For GaIn2As2P (Immm), the pressure is adjusted until the density comes to 6.784 g/cm³, within 0.020 g/cm³. The density is calculated with LDA in SIESTA. Runs are available only at 0, 1, 2 and 4 GPa.

At 0 GPa, the first run gives 6.472 g/cm³.
The last result was too low. The next setting was chosen on the side indicated by a known effect. That effect is that pressure raises the density. With 1 GPa, the value is 6.553 g/cm³.
From a straight line through the last two runs, the target lies at about 3.9 GPa. At 4 GPa, the nearest setting, the result is 6.777 g/cm³.
This value lies close enough to the target of 6.784 g/cm³. The search is complete.